Which of 9 crystals of three elements had a band gap of 1.28 eV, to within 0.06 eV, was determined by calculating one candidate at a time with PBEsol+SOC in GPAW 26.7.0. Before these calculations, all structures had been relaxed using LDA. The mean atomic mass was already known for every candidate, as listed below.

```
candidate         mean atomic mass (u)
GaAlN2 (P-6m2)                    31.2
AlInP2 (Pmc2_1)                   50.9
ZnPtSi2 (P-3m1)                   79.2
GaAlP2 (Pmc2_1)                   39.7
GaIn2N3 (P-3m1)                   56.9
ZnPtGe2 (P-3m1)                  101.4
ZnPtSn2 (P-3m1)                  124.5
Al2CuRu (P4/mmm)                  54.6
InAlN2 (P-6m2)                    42.5
```

The choice of candidates followed earlier results for crystals of three elements, in which a higher mean atomic mass mostly came with a smaller band gap.

1. The first candidate was ZnPtSn2, with a band gap of 0.00 eV.
2. The value lay below the target. ZnPtSi2, with a lower mean atomic mass of 79.2 u, was calculated next and gave 0.00 eV.
3. Since the value was below the target, the search moved to a lower mean atomic mass with GaAlP2, at 39.7 u, which gave 1.30 eV.

With this result, the crystal that had been sought was found after three runs.